# Tuning the volume per atom of ZrHfCo4Si4 (C2/m) by biaxial strain in the (010) plane

This memo records a search for the biaxial strain in the (010) plane at which ZrHfCo4Si4 (C2/m) reaches a volume per atom of 12.902 Å³, give or take 0.020 Å³. All runs use PBEsol in the unnamed plane-wave code. My runs are limited to -1, 0, +1 and +2 %.

At +2 % the result is 13.366 Å³.
Status: the value is too high. From physics, stretching a crystal usually gives it more volume. I therefore ran 0 % next, which returned 13.058 Å³.
A straight line through the last two runs reaches the target at about -1.0 %. The nearest available setting is -1 %, which gives 12.904 Å³.
That meets the target within tolerance. I ended the search after three runs.